For ZrSiO4 (I4_1/amd), I determine with LC-ωPBE calculations in VASP 6.6.1 the biaxial strain in the (110) plane at which the band gap comes to 12.20 eV within 0.02 eV. Before these calculations, I relaxed the crystal structures with a different method, r2SCAN. Calculations were feasible at 0, +1.5, +3 and +4.5 % and at no other setting.

At +1.5 %, the first calculation yields 12.16 eV.

Since the result is too low and one run does not indicate the direction, I add a run at 0 %, which gives 12.26 eV.

I could not find a setting that reaches 12.20 eV within the tolerance. The neighbouring settings 0 % and +1.5 % bracket the target, yet both miss it. I report +1.5 % as the closest, at 12.16 eV, and a straight line between the two results crosses the target at roughly +0.9 %.